# Pressure required for a given band gap of AlGaIn2O6 (R3)

Target: a band gap of 1.95 eV for AlGaIn2O6 (R3), within 0.02 eV. Variable: pressure. Method: PBE in VASP. Runs are possible only at the following settings: 0, 2.5, 5, 7.5 and 10 GPa.

The first run, at 7.5 GPa, gives 2.19 eV. Above target. To find the direction, the next run is made at 5 GPa, which gives 2.12 eV. A straight line through the two latest results gives about -1.1 GPa. The nearest setting that can be used is 0 GPa. It gives 1.94 eV. The result matches 1.95 eV within the tolerance. The search ends here.